Among 8 crystals of space group R-3m that contain phosphorus, the aim is one with an elastic constant C13 of 82.46 GPa, give or take 3.00 GPa. The elastic constant C13 is calculated with SevenNet-0 in SevenNet for one candidate after another. For every candidate, the formation energy is known from previous calculations:

```
candidate	formation energy (eV/atom)
LaY4P5	-1.6244
Al4AsP3	-0.3902
NaAg4P2	-0.0204
Al2PN	-0.5310
Zn6As3P	-0.0317
In2PTe	-0.1518
Zr4HfP3C2	-1.1680
Mg6As3P	-0.5135
```

Among crystals of space group R-3m that contain phosphorus, a higher formation energy has mostly gone together with a lower elastic constant C13 in earlier results, and that pattern guides the search.

The first candidate is Zr4HfP3C2, and its elastic constant C13 comes out as 112.57 GPa. Too high, then. Next is Al2PN, whose formation energy of -0.5310 eV/atom is higher, and it yields 102.69 GPa. Since the value is above the target, In2PTe follows, its formation energy of -0.1518 eV/atom being higher. It returns 32.26 GPa. A linear estimate aims at a formation energy of about -0.4221 eV/atom, and Al4AsP3, at -0.3902 eV/atom, is the nearest candidate remaining. It gives 81.37 GPa. This crystal fits, and the search ends here.